# Searching crystals with the Heusler structure for a chosen minimum optical phonon frequency

Candidate by candidate, PBEsol calculations in VASP test 12 crystals with the Heusler structure for a minimum optical phonon frequency within 4.0 cm⁻¹ of 205.8 cm⁻¹. Each candidate's volume per atom comes from earlier calculations and appears in the table below.

| candidate | volume per atom (Å³) |
|---|---|
| Mn2MoSi | 11.717 |
| ZrCdAg2 | 18.440 |
| HfAu2Sn | 19.281 |
| AlCu2Pt | 12.973 |
| ScGaNi2 | 13.250 |
| ScInNi2 | 14.798 |
| LiAl2Cu | 13.416 |
| ScAlNi2 | 13.398 |
| LiTl2Bi | 27.376 |
| NaLi2P | 14.929 |
| HfZnAu2 | 17.069 |
| ScInCu2 | 15.787 |

Among crystals with the Heusler structure, a larger volume per atom mostly goes with a lower minimum optical phonon frequency, according to earlier results. The search uses this to pick its next candidate.

1. We begin with AlCu2Pt, which gives 165.4 cm⁻¹.
2. That is too low, so we pick a crystal with a smaller volume per atom: Mn2MoSi, with 11.717 Å³. It gives 205.8 cm⁻¹.

The result meets the target of 205.8 cm⁻¹, so this crystal is the answer.